This study searches among 13 crystals that contain selenium for one with a formation energy of -1.5841 eV/atom, to within 0.0400 eV/atom, calculating candidates one by one with PBEsol in GPAW 26.7.0.

The following table lists the candidates together with their known mean atomic mass.

```
candidate,structure,mean atomic mass (u)
Sn2SeS,P2_1/c,87.1
Ca2Mg4Se3S3,P2/m,42.5
Cu8SeSO2,F-43m,54.3
Zn3Cd3SeS5,Pmm2,64.4
HgPbSeS,Pmm2,129.7
InAgTeSe,P1,107.3
ZrHfSn2Se8,C2,94.9
Hg8Te7Se,Pmm2,161.1
Zn3Te2Se,Imm2,88.4
TeSe3,Im-3m,91.1
Na2MgSe2,Ibam,45.6
Al2Se3,P6_1,58.2
CsK3SeS5,Cm,48.9
```

In earlier results for crystals that contain selenium, candidates with a higher mean atomic mass have mostly had a higher formation energy. This is used here to narrow the choice. We begin with InAgTeSe, for which the calculation gives -0.2868 eV/atom. As the result exceeds the target, we turn to a crystal with a lower mean atomic mass, namely Ca2Mg4Se3S3 (42.5 u), which yields -1.5919 eV/atom. This crystal is therefore the one that was looked for, and the search ends here.